For SiO2 (P3_221), the goal is a lattice parameter c of 5.59 Å, with a tolerance of 0.05 Å. The setting to vary is the share of Si replaced by Ti, and each run is a PBEsol calculation in Quantum ESPRESSO 7.5. The available runs cover 0, 33.3, 66.7 and 100 % and nothing in between.

Starting from 33.3 %, the calculation gives 5.68 Å. The value is above the target. One point gives no direction, so we try 66.7 % next and get 6.04 Å. The last change was in the wrong direction. A run at 0 %, on the other side, yields 5.44 Å. None of the settings works. The target of 5.59 Å lies between the values from 0 % and 33.3 %, adjacent settings that both fall outside the tolerance. Of these, 33.3 % is closer, with 5.68 Å. Interpolating linearly, the target corresponds to about 21 %.